## Finding the strain along [100] under uniaxial stress at which GaIn3Pt2 (P-4m2) reaches a target uniaxial stress

Goal: find the strain along [100] under uniaxial stress that gives GaIn3Pt2 (P-4m2) a uniaxial stress of −1.38 GPa, to within 0.10 GPa. Method: PBE in GPAW. The available settings are -2, -1, +1 and +2 %. No other values can be run.

The first run is at −1 %. It gives −0.68 GPa.

The value so far is too high. Since more stretching needs more tensile stress, the next setting is −2 %. It gives −1.37 GPa.

Close enough. The search stops after two runs.